The aim is a work function of 2.363 eV for GdN (rock salt), within 0.030 eV, by changing the thickness of a film with (001) faces. Each setting was calculated with PBEsol, using VASP 6.6.1. Keep in mind that we can only run the calculations at 4.9, 9.8, 14.8 and 19.7 Å, so the answer has to be one of those settings.

At 19.7 Å, the starting point, the result is 2.909 eV. Starting at an extreme setting has a useful consequence here: the value was too high, so every remaining candidate lies on the same side. The next run used 9.8 Å and returned 2.739 eV.

Still not there, although the change went the right way. The next setting is 4.9 Å, further on, and it gives 2.354 eV. That is close enough to 2.363 eV, so no further runs were needed.

Here are the same runs again as a table, in the order they were done.

| thickness (Å) | work function (eV) |
|---|---|
| 19.7 | 2.909 |
| 9.8 | 2.739 |
| 4.9 | 2.354 |